This memo sets out a search for the pressure giving Sn2TeSe2S (P3m1) a mean nearest-neighbour distance of 2.7470 Å within 0.0010 Å, using LDA calculations in CP2K 2026.2. For this study, calculations are possible at 0, 2, 4 and 6 GPa and at no other setting.

The first run, at 0 GPa, gives 2.7524 Å.

The result stands too high, and pressure usually brings the atoms closer together. On that basis 2 GPa is chosen next and gives 2.7466 Å.

This meets the target of 2.7470 Å within tolerance. The search is complete after two runs.